The question is which biaxial strain in the (001) plane brings the volume per atom of InP3O9 (Cc) to 12.860 Å³, within 0.010 Å³. Each run uses PET-OMAD-S+D3(BJ) in UPET 0.3.1. Runs can be made at -1.5, -1, -0.5 and 0 % and at no other settings.

Run one: 0 %, with 13.018 Å³.

Because stretching a crystal usually gives it more volume, a value that is too high points to -1 %. That setting gives 12.854 Å³. That meets the target of 12.860 Å³ within tolerance. The search stops here, after two runs.